# Screening crystals that contain fluorine by minimum direct gap

Using WC in GPAW, we search 13 crystals that contain fluorine for one with a minimum direct gap of 7.2 eV, allowing a deviation of 0.2 eV. Candidates are calculated one at a time. Note the two steps: the structures were relaxed with r2SCAN, and the properties were calculated afterwards with a different method. The table below lists the mean atomic mass of each candidate, which is already known.

| candidate | mean atomic mass (u) |
|---|---|
| Na3GaF6 (Fm-3m) | 25.27 |
| Ca3PbF8 (Pm-3m) | 39.95 |
| NaLiMg2F6 (Amm2) | 19.25 |
| CdF2 (fluorite) | 50.14 |
| AlCuPt2F12 (P-1) | 44.29 |
| BiOF (R-3m) | 81.33 |
| K2SnF6 (Fm-3m) | 34.54 |
| SrF2 (fluorite) | 41.87 |
| Na3ScI4F2 (I4/mmm) | 65.95 |
| BiOF (P4/nmm) | 81.33 |
| CuBiF4 (R-3m) | 58.09 |
| Tl2SnF6 (Fm-3m) | 71.27 |
| AlAuPt2F12 (P-1) | 52.63 |

Among crystals that contain fluorine, earlier results suggest that the minimum direct gap is mostly smaller when the mean atomic mass is higher. The search makes use of this trend.

A first calculation for BiOF (R-3m) gives 3.1 eV. The value falls short of the target, so we go to a lower mean atomic mass. For AlCuPt2F12 (mean atomic mass 44.29 u), the result is 0.7 eV. For AlCuPt2F12, the value moved away from the target, contrary to the rule of thumb. This shows that the mean atomic mass does not decide everything, and we continue. Since the result is below the target, we look for a lower mean atomic mass. Na3GaF6, at 25.27 u, gives 5.6 eV. Too low. The next choice is NaLiMg2F6, with a lower mean atomic mass of 19.25 u, and it yields 7.1 eV. This result meets the tolerance, so this crystal is the one we wanted.